We want the share of Ga replaced by In at which AlGa4AsP4 (Cm) has a longitudinal speed of sound of 4.912 km/s, give or take 0.050 km/s, and find it with PET-OMat-S+D3(BJ) in UPET. The runs are restricted to 0, 25, 50, 75 and 100 %. No other settings can be used.

The search begins with a run at 25 %, giving 5.624 km/s.
That is too high, and a single run does not show which way to go, so a second run is made at 0 %. It gives 5.942 km/s.
Drawing a straight line through the last two results puts the target at roughly 81 %. We therefore run at 75 %, the closest setting available, and get 5.092 km/s.
From a straight line through the last two runs, the target should lie near 91 %. A run at 100 %, the nearest setting on offer, gives 4.884 km/s.
This meets the target of 4.912 km/s within the tolerance, so no further runs are needed.